Which of 12 crystals that contain antimony reaches a minimum direct gap of 3.873 eV within 0.100 eV? We answer this by calculating each candidate in turn with HSE06@PBE in GPAW 26.7.0. The structures come from a prior relaxation with r2SCAN.

The following table lists the mean atomic mass, known beforehand for every candidate.

```
candidate           mean atomic mass (u)
Cs2AgSbCl6 (Fm-3m)                 70.81
Li6BiSb (R-3m)                     46.55
Al3InSbP3 (Pmm2)                   51.31
Ge2Sb2Te4Se (Cm)                  108.68
Al2InSb3 (P3m1)                    89.01
Mg2TaSb3O12 (Cmm2)                 43.71
AlIn2Sb3 (Imm2)                   103.65
Ba2Sb2O5 (P2_1/c)                  66.46
AlGa4Sb5 (Imm2)                    91.47
Cs2KSbI6 (Fm-3m)                  118.81
AlSbO4 (I-4)                       35.46
Al3SbAs2 (Cm)                      58.76
```

Earlier work on crystals that contain antimony shows the minimum direct gap mostly falling as the mean atomic mass rises, so candidates with a higher mean atomic mass are expected to have a smaller minimum direct gap. The first candidate is Li6BiSb, and its minimum direct gap comes out as 1.686 eV. Too low. The next candidate, AlSbO4, has a lower mean atomic mass (35.46 u) and yields 5.140 eV. A linear estimate from the last two results suggests a mean atomic mass of about 39.53 u. Among those left, Mg2TaSb3O12 is closest with 43.71 u. Its result is 3.817 eV. Mg2TaSb3O12 meets the target with 3.817 eV, after three runs.